GeBiSbTe4 (single layer): finding the biaxial strain in its plane that gives a chosen band gap

Which biaxial strain in its plane brings the band gap of GeBiSbTe4 (single layer) to 0.529 eV, within 0.010 eV? Calculations with HSE06, carried out in VASP 6.6.1, settle this. The calculations start from structures relaxed with another method, PBE. The settings open to calculation are -2, -1, 0, +1 and +2 %.

We begin at -1 %. The result is 0.647 eV. With the value above the target, a probe at -2 % follows. It returns 0.730 eV. The last two runs define a straight line. It meets the target at roughly +0.4 %, so the next run is at 0 %. The value is 0.566 eV. The direction was right, but the step was too short. At +1 %, further along, the value is 0.530 eV. The tolerance is satisfied. The search therefore ends.

The runs discussed so far are summarised in the table below, in the sequence in which they were performed.

| strain (%) | band gap (eV) |
|---|---|
| -1 | 0.647 |
| -2 | 0.730 |
| 0 | 0.566 |
| 1 | 0.530 |